Which of these 11 crystals of space group P3m1 that contain selenium reaches an effective hole mass of 0.18 mₑ within 0.02 mₑ? Running them in turn with PBE in the unnamed code.

Each candidate already has a calculated minimum direct gap. The values are below.

\begin{tabular}{lr}
\hline
candidate & minimum direct gap (eV) \\
\hline
Mg3Cd3Se5S & 1.130 \\
CaTiSeO2 & 1.380 \\
GeSn2Te2Se & 0.383 \\
Mg6TeSe4S & 1.532 \\
ZnBeTeSe & 1.308 \\
Be3HgSeS3 & 1.222 \\
Mg2Zn4Se5S & 1.480 \\
MgZn2Se3 & 1.411 \\
Zn2Cd2SeS3 & 0.650 \\
Zn4Be4SeS7 & 1.980 \\
Zn3Te2Se & 0.551 \\
\hline
\end{tabular}

We pick using a trend seen before in crystals of space group P3m1 that contain selenium. Those with a larger minimum direct gap mostly have a larger effective hole mass. The trend is not assumed beyond crystals of space group P3m1 that contain selenium. Run 1 is Mg6TeSe4S. Its effective hole mass comes out at 0.51 mₑ. Over target, so smaller minimum direct gap next. Candidate Zn3Te2Se, minimum direct gap 0.551 eV. Result: 0.18 mₑ. This is the crystal we were looking for. The search ends.